## Finding the biaxial strain in the (11-20) plane that gives ZnCd2Se3 (P3m1) a chosen volume per atom

The aim here is a volume per atom of 25.924 Å³ for ZnCd2Se3 (P3m1), to within 0.040 Å³, by adjusting the biaxial strain in the (11-20) plane. Each trial is a calculation with PBEsol in VASP. It helps to keep in mind that the calculations cover just -1.5, -0.75, 0, +0.75 and +1.5 %, and nothing beyond these settings.

The first run, at +0.75 %, gives 26.433 Å³. The value so far is too high. Since stretching a crystal usually gives it more volume, the next setting to try is −0.75 %, on the side this points to. It gives 26.070 Å³. Drawing a straight line through the two most recent results points to about −1.35 %. We take the closest setting, −1.5 %, and get 25.901 Å³. That result lies within the tolerance, and the search ends here, after three runs.